PBE calculations in Quantum ESPRESSO are used to find the pressure that gives Ti3VO8 (P-4m2) a mean nearest-neighbour distance of 1.920 Å. A result within 0.001 Å counts as a match. Runs are available only at 0, 2.5, 5 and 7.5 GPa.

At 0 GPa, the first result is 1.934 Å. A value that is too high calls for a change of setting. It is known that pressure usually brings the atoms closer together. This points to 2.5 GPa. With 2.5 GPa, the value is 1.927 Å. The next setting comes from a straight line through the last two runs, which gives about 5.0 GPa. The nearest available choice is 5 GPa. The run there gives 1.920 Å. This is within the tolerance of the target. The search ends.